# Identifying a crystal with a prescribed elastic constant C12 among crystals of space group I-4m2

Calculations with PET-OMAD-S in UPET are used to find, among 10 crystals of space group I-4m2, a crystal with an elastic constant C12 of 36.2 GPa, within 0.6 GPa. The candidates are treated one at a time. For each candidate, the mean nearest-neighbour distance has been determined in previous calculations, as summarised in the table below.

```
candidate	mean nearest-neighbour distance (Å)
Zn4CdS5	2.3434
AlIn6As7	2.6019
Al2InAs3	2.4926
Mg2HgTe2Se	2.6977
Ge3Pb5C2	2.5322
In5Sb3As2	2.7257
Hg5TeSe4	2.6772
Al2InN3	1.9478
Al2InP3	2.4015
Al2InSb3	2.6941
```

Among crystals of space group I-4m2, a larger mean nearest-neighbour distance has generally been found to accompany a lower elastic constant C12 in earlier results. The selection of candidates is guided accordingly.

The calculation for Al2InAs3, taken first, gives 28.2 GPa. This value is too low, so a crystal with a smaller mean nearest-neighbour distance is considered next: Zn4CdS5, whose mean nearest-neighbour distance is 2.3434 Å. It gives 35.8 GPa. The deviation from the target lies within the tolerance. This crystal is accordingly the one sought, found after two runs.